### Screening crystals that contain tantalum for their transverse speed of sound

Using PBE in VASP, we calculate the transverse speed of sound of 10 crystals that contain tantalum one by one until a value of 3.04 km/s, within 0.08 km/s, is found. For every candidate we already know the mean atomic mass, as given in the following table.

```
candidate,structure,mean atomic mass (u)
TaCoRhRu,Pmmm,111
TaW2,Fmmm,183
LaTaSi2O8,I-4m2,42
Rb2TaNbO6,Fm-3m,54
Ta3C2,R3m,113
TaSbO5,Cmcm,55
Li2TaSbO6,P4/m,41
TaPb2BiO6,R-3,90
Ca2TaAlO6,P4/mmm,38
TaNb2AlW4,P4/mmm,141
```

We know from earlier results that, within crystals that contain tantalum, a higher mean atomic mass usually comes with a lower transverse speed of sound, and we let this guide the choice.

The first candidate is Li2TaSbO6. Its transverse speed of sound is 4.08 km/s.

We are above the target, so a crystal with a higher mean atomic mass comes next. For Ta3C2, with 113 u, the value is 3.04 km/s.

This value lies within the tolerance of the target, so this crystal is the one we were looking for.